One candidate at a time, the ionisation energy of 13 films with (110) faces is calculated with PBE in SIESTA until one lies within 0.10 eV of 4.31 eV. Structures used here come from an earlier relaxation with PBEsol.

Each candidate's band gap, known from earlier calculations, appears in the following table.

```
candidate,crystal structure,film,band gap (eV)
LuAuSn(110),half-Heusler,4.6 Å,0.38
AlP(110),–,"10 Å, P at the surface",0.95
InP(110),zinc blende,12.5 Å,1.28
Sc3Ga2N5(110),I4/mmm,6.6 Å,0.83
Na3Li3I2Cl4(110),P2/m,6.9 Å,4.31
YAuPb(110),half-Heusler,4.8 Å,0.48
GaSb(110),zinc blende,10.8 Å,0.56
NaLaS2(110),I4_1/amd,8.1 Å,2.38
BN(110),zinc blende,8.9 Å,2.31
SiGe(110),zinc blende,"5.9 Å, H-capped",1.62
LuNbO4(110),I4_1/amd,5.0 Å,3.77
GaN(110),–,"10 Å, Ga at the surface",1.69
ZnBe3O4(110),Amm2,5.1 Å,3.30
```

Guiding the choice is a trend seen in earlier results for films with (110) faces, where a larger band gap mostly goes with a higher ionisation energy.

Starting with NaLaS2(110), the calculation gives 4.48 eV. This is too high, so a crystal with a smaller band gap is next: GaN(110), with 1.69 eV. It gives 5.65 eV. The result for GaN(110) moved away from the target, against the rule of thumb, so the band gap is not all that counts. The search continues. Since the result is above the target, the next candidate has a smaller band gap. The choice is YAuPb(110) (0.48 eV), which gives 3.57 eV. Drawing a straight line through the two latest results gives a band gap of about 0.91 eV. Among the remaining crystals, AlP(110) (0.95 eV) is nearest, with a result of 5.56 eV. From a linear estimate through the last two results, the target lies near a band gap of 0.65 eV. The closest remaining candidate is GaSb(110), at 0.56 eV, which gives 4.35 eV. That value lies close enough to 4.31 eV, and this crystal ends the search after five runs.